Among 10 crystals that contain boron, one with a Debye temperature of 595 K, within 20 K, is sought. Each candidate gets a separate r2SCAN calculation in the unnamed plane-wave code.

The table lists the known mean atomic mass of each candidate.

```json
[
  {"candidate": "GaAg2BTeSe3", "structure": "P1", "mean atomic mass (u)": 82.60},
  {"candidate": "LaRu3B2", "structure": "P6/mmm", "mean atomic mass (u)": 77.29},
  {"candidate": "TaBO4", "structure": "I4_1/amd", "mean atomic mass (u)": 42.63},
  {"candidate": "WB", "structure": "I4_1/amd", "mean atomic mass (u)": 97.33},
  {"candidate": "TiB", "structure": "I4_1/amd", "mean atomic mass (u)": 29.34},
  {"candidate": "BaB6", "structure": "Pm-3m", "mean atomic mass (u)": 28.88},
  {"candidate": "GaBO3", "structure": "R-3c", "mean atomic mass (u)": 25.71},
  {"candidate": "Sc2AlBP4", "structure": "Cm", "mean atomic mass (u)": 31.45},
  {"candidate": "VB2", "structure": "P6/mmm", "mean atomic mass (u)": 24.19},
  {"candidate": "MoB2", "structure": "P6/mmm", "mean atomic mass (u)": 39.19}
]
```

Earlier results for crystals that contain boron show that a higher mean atomic mass mostly goes with a lower Debye temperature. This guides the choice.

Candidate one is TiB, at 986 K. Above the target. Next is LaRu3B2, whose mean atomic mass is higher at 77.29 u, giving 458 K. The value falls short of the target, which points to a lower mean atomic mass. MoB2, with 39.19 u, gives 778 K. Since the result lies above the target, TaBO4 comes next, with a higher mean atomic mass of 42.63 u. Its value is 741 K. The search ends without a match. The results so far and the rule that guided the search indicate that the wanted crystal should have a mean atomic mass between 42.63 u and 77.29 u, but no untried candidate falls in that range. The closest result was that of LaRu3B2, at 458 K.